For Mg2SiSnO6 (R3), runs with PBE in VASP 6.6.1 search for the strain along [0001] under uniaxial stress that brings the density to 4.70 g/cm³, within 0.01 g/cm³. Sampling is restricted to 0, +1.2, +2.4 and +3.6 %, with nothing in between.

The search begins at +3.6 %, with a result of 4.58 g/cm³.

Next is +2.4 %, chosen because stretching a crystal usually lowers its density and the value so far is too low. It gives 4.62 g/cm³.

Drawing a straight line through the last two points puts the target near 0.0 %, so 0 % comes next and gives 4.70 g/cm³.

This falls within the tolerance, so the search for 4.70 g/cm³ ends with three runs.